# Screening crystals that contain germanium for a target band gap

This workflow searches 8 crystals that contain germanium for a band gap of 5.861 eV, accepting results within 0.200 eV. Each candidate is calculated in turn with G0W0@PBEsol in VASP 6.6.1. Before these calculations, all structures had been relaxed with r2SCAN.

Each candidate's mean atomic mass has already been determined and is shown in the following table.

| candidate | mean atomic mass (u) |
|---|---|
| GeC (P6_3mc) | 42 |
| ZrSi3Ge2N8 (Cc) | 31 |
| GeC (P3m1) | 42 |
| Si3GeO8 (C2/m) | 24 |
| SiGeO4 (Cmmm) | 27 |
| ZrGeSn2O8 (Cmm2) | 44 |
| Si11Ge (Cm) | 32 |
| Ru4Si3Ge (R3) | 70 |

For crystals that contain germanium, earlier calculations indicate that a smaller band gap mostly accompanies a higher mean atomic mass. The candidates are ranked accordingly.

The calculation for Si11Ge, the first candidate, yields a band gap of 0.814 eV. Since the value is too low, Si3GeO8 is tried next because of its lower mean atomic mass of 24 u. Its result is 6.773 eV. Linear estimate for the mean atomic mass at the target: about 25 u. Nearest remaining candidate: SiGeO4, at 27 u, giving 5.727 eV. This crystal meets the target of 5.861 eV, which concludes the search after three runs.